We need the share of Ge replaced by Si that brings the lattice parameter b of ZrGe3O8 (P2/m) to 3.02 Å, within 0.01 Å. Runs are made with PBE in CP2K 2026.2. The calculations cover 0, 33.3, 66.7 and 100 %. No other settings are available.

We begin at 66.7 % and get 2.90 Å.

The result falls short. A second setting is needed to see the slope. At 33.3 % we get 2.96 Å.

The step was too small. Going further, to 0 %, gives 3.02 Å.

This is within the tolerance. The search ends after three runs.